LuH2 (fluorite): finding the biaxial strain in the (001) plane that gives the wanted volume per atom

At what biaxial strain in the (001) plane does the volume per atom of LuH2 (fluorite) reach 10.529 Å³, within 0.020 Å³? We answer this with PET-MAD-S 1.6 calculations in UPET. Only a fixed set of settings can be run: 0, +0.75, +1.5 and +2.25 %.

We start at +0.75 %. The result is 10.409 Å³.

The last value was too low. Since stretching a crystal usually gives it more volume, the right move is toward +2.25 %. The result there is 10.665 Å³.

The linear estimate from the last two runs is about +1.45 %. The nearest setting is +1.5 %. There we get 10.537 Å³.

This is close enough to the target of 10.529 Å³, and we stop after three runs.

For reference, the table collects every run described so far. They appear in the order they were made.

```
strain (%)  volume per atom (Å³)
0.75                      10.409
2.25                      10.665
1.5                       10.537
```